Which share of Mg replaced by Ca brings the mean nearest-neighbour distance of MgSe (rock salt) to 2.896 Å, give or take 0.010 Å? The calculations below, done with PBEsol in VASP, settle it. The available runs are at 0, 25, 50, 75 and 100 %, and computing at any other setting was not possible.

First try: 100 %, which gives 2.938 Å. With the first run at the end of the range already too high, the search could only move one way. Running 50 % gave 2.843 Å. A straight line through the last two runs reaches the target at about 78 %. The nearest available setting is 75 %, which gives 2.894 Å. Close enough: the result is within tolerance, and three runs were needed in total.